## Searching crystals that contain magnesium for a specified bulk modulus

The task is to find which of 13 crystals that contain magnesium has a bulk modulus of 118.8 GPa, within 5.0 GPa. The bulk modulus is calculated for one candidate at a time with PBEsol in the unnamed code. The formation energy of each candidate is known from earlier calculations and is listed below.

| candidate | structure | formation energy (eV/atom) |
|---|---|---|
| MgZn3Cd2O6 | R3 | -1.4878 |
| MgHgS2 | Cm | -0.8057 |
| Mg6TeSe5 | C2/m | -1.1750 |
| MgZnCd2Te3Se | P1 | -0.5485 |
| Mg2GaAgS4 | I-42m | -0.9799 |
| MgZnGeSnO6 | R3 | -1.8980 |
| MgHfO3 | R3c | -3.2093 |
| LaMgBN | P4/nmm | -0.7114 |
| MgTiO3 | R-3 | -3.0388 |
| BaMgSi3 | I-4m2 | -0.2269 |
| Mg2ZnCdSe4 | I-42m | -0.9092 |
| Mg4CdSe2S3 | R3m | -1.1841 |
| LiMgBi | half-Heusler | -0.2861 |

Earlier results for crystals that contain magnesium show that those with a higher formation energy mostly have a lower bulk modulus. This guides the choice of candidates. The search begins with BaMgSi3, which gives 54.8 GPa. Since the value falls short of the target, the search moves to a lower formation energy and takes MgZn3Cd2O6 (-1.4878 eV/atom). Its result is 119.1 GPa. With this result the target of 118.8 GPa is met within the tolerance, and the search among the crystals ends here.